# Finding a crystal with a set ionisation energy among films that contain sulfur

This part of the report searches 11 films that contain sulfur for one with an ionisation energy of 4.4 eV, within 0.1 eV, and the ionisation energy of each candidate is calculated in turn with PBE in SIESTA.

Earlier calculations provide the mean nearest-neighbour distance of all the candidates, and these values are collected in the following table.

\begin{tabular}{lrrr}
\hline
candidate & crystal structure & film & mean nearest-neighbour distance (Å) \\
\hline
Cd4HgS5(100) & I-4m2 & 8.4 Å & 2.52 \\
Pb2TeS(110) & P4/mmm & 9.5 Å & 3.03 \\
TiS2(001) & Fd-3m & 9.6 Å & 2.34 \\
MgZnHgS3(11-20) & P3m1 & 7.9 Å & 2.40 \\
Ti3S2O4(001) & – & 7 Å, S at the surface & 2.02 \\
Pb2SeS(100) & Pmmn & 8.6 Å & 2.82 \\
NaS(10-10) & P-62m & 11.0 Å & 2.49 \\
TiSnS4(110) & Imma & 7.6 Å & 2.42 \\
PbSnS2(10-10) & R-3m & 7.3 Å & 2.72 \\
Na2S(110) & antifluorite & 13.9 Å & 2.81 \\
Sr2SO(11-20) & R-3m & 3.9 Å & 2.46 \\
\hline
\end{tabular}

For films that contain sulfur, earlier results indicate that a larger mean nearest-neighbour distance usually goes together with a lower ionisation energy. This helped in deciding which candidate to try. Starting with Cd4HgS5(100), the ionisation energy comes out as 5.8 eV. Since the result is too high, I chose a crystal with a larger mean nearest-neighbour distance next, namely Pb2SeS(100) (2.82 Å), and it gives 4.6 eV. The value is above the target, so the search moves to a candidate with a larger mean nearest-neighbour distance. This is Pb2TeS(110), whose mean nearest-neighbour distance is 3.03 Å, and it gives 4.4 eV. This value is sufficiently close to the target, so this crystal is the one the search was aiming for.